Exercise: at which biaxial strain in the (110) plane does the mean nearest-neighbour distance of CaLi2ZrAs4 (P4mm) reach 2.698 Å, within 0.001 Å? We answer this with optB88-vdW calculations in SIESTA. Consider only -0.75, 0, +0.75 and +1.5 %, since runs at any other setting are not possible here.

We begin at 0 % and obtain 2.712 Å. With the value too high, the next setting is chosen on the side indicated by the fact that stretching a crystal usually moves its atoms apart. This is -0.75 %, and the result is 2.698 Å. The value is accepted. In total, two runs were made.